The aim is to find the share of Ti replaced by Ge at which TiO2 (P6_222) attains a volume per atom of 18.7 Å³ (tolerance 0.2 Å³). Calculations with vdW-DF-cx in SIESTA 5.4.2 are used to answer this. The admissible settings are limited to 0, 33.3, 66.7 and 100 %.

The search begins at 66.7 %, which gives 17.6 Å³.

This is too low. As a single run does not show which direction to take, a second run is made at 33.3 %. It gives 18.7 Å³.

This lies within the tolerance, and the search ends here.